# Which of the crystals that contain indium has the wanted minimum direct gap?

Among 8 crystals that contain indium, we look for one with a minimum direct gap of 1.092 eV, within 0.070 eV. The minimum direct gap is calculated with SCAN using VASP, for one candidate after another. These calculations start from structures that had been relaxed with PBEsol, not with the method used for the values themselves.

The following table lists the candidates together with their mean atomic mass, which is already known.

| candidate | mean atomic mass (u) |
|---|---|
| Al4InSb5 (Cm) | 83.15 |
| LaScIn2O6 (P-3m1) | 50.95 |
| Al5In2Sb5P2 (Cm) | 73.95 |
| Al2InN3 (I-4m2) | 35.13 |
| AlInS3 (R32) | 47.60 |
| AlInSe3 (R-3) | 75.74 |
| Al3InN4 (Pm) | 31.47 |
| Al2GaInO6 (P-6m2) | 33.45 |

The choice is guided by earlier results for crystals that contain indium. In these, a higher mean atomic mass mostly comes with a smaller minimum direct gap. First we calculate Al2GaInO6 and obtain 2.642 eV. This is too high, so a crystal with a higher mean atomic mass comes next: Al5In2Sb5P2, with 73.95 u. It gives 0.630 eV. That is too low, so the next candidate should have a lower mean atomic mass: LaScIn2O6, at 50.95 u. It gives 2.550 eV. After three runs, it is worth taking stock. The rule behind the search, together with the values computed so far, places the wanted mean atomic mass between 50.95 u and 73.95 u. None of the candidates left to try has a value in that interval, so the search stops at this point. Of the crystals computed, Al5In2Sb5P2 came closest, at 0.630 eV.